# Adjusting strain along [1-100] under uniaxial stress to set the volume per atom of TiO2 (P3_121)

Calculations with MACE-MPA-0 in MACE were used to find the strain along [1-100] under uniaxial stress at which the volume per atom of TiO2 (P3_121) came to 19.65 Å³, to within 0.01 Å³. Runs were available for -0.8, 0, +0.8 and +1.6 %, and only for these.

The search began at 0 %, which gave 19.72 Å³.

The result up to this point was too high, and stretching a crystal usually gives it more volume. The search accordingly moved to −0.8 %, where the value was 19.65 Å³. With this the target of 19.65 Å³ was met within the tolerance, and the search stopped.